To find which of 12 crystals of space group P3m1 reached a bulk modulus of 185.3 GPa, within 8.0 GPa, candidates were calculated singly with PET-OMat-S in UPET.

Below are the candidates together with their volume per atom, as found in earlier calculations.

```
candidate   volume per atom (Å³)
CuPd2Sb                   17.419
CdCu3S4                   19.468
Si12SnC3                  17.052
AlGa2AsP2                 21.767
InTlSbN                   24.338
HfTi2CN2                  10.582
NbCrN2                    12.037
Cd2HgTe2S                 32.974
Zn3Cd2CuO6                13.720
FePb2TeSe2                26.940
Co2BrN                    14.213
HfTiMoN3                  10.530
```

This rule held for crystals of space group P3m1 in earlier results: those with a larger volume per atom mostly had a lower bulk modulus. It shaped the order of the search.

The search began with HfTi2CN2, which gave 252.0 GPa. The value was too high, pointing to a larger volume per atom. The next candidate, Si12SnC3 with 17.052 Å³, gave 87.8 GPa. A linear estimate from the last two results pointed to a volume per atom of roughly 13.210 Å³. The closest candidate left was Zn3Cd2CuO6 (13.720 Å³), which gave 110.3 GPa. With the result too low, the next pick was NbCrN2, whose volume per atom was smaller at 12.037 Å³. It gave 196.1 GPa. That was where the search stopped. Both the earlier results and the guiding rule pointed to a volume per atom between 12.037 Å³ and 13.720 Å³, but none of the remaining candidates sat in that window. NbCrN2 had come closest, at 196.1 GPa.